For TaS2 (single layer), I look for the share of Ta replaced by Pt at which the work function comes to 5.099 eV, within 0.005 eV, using PBE in the unnamed plane-wave code. I can run the calculations at 0, 25, 50 and 75 % and at no other settings.

The first result, at 0 %, is 5.033 eV.

A value below the target came from the very first run, which used an extreme setting. Only the settings on the opposite side are left, and 25 % is tried next, giving 5.101 eV.

This meets the target 5.099 eV within the tolerance, so no further runs are needed.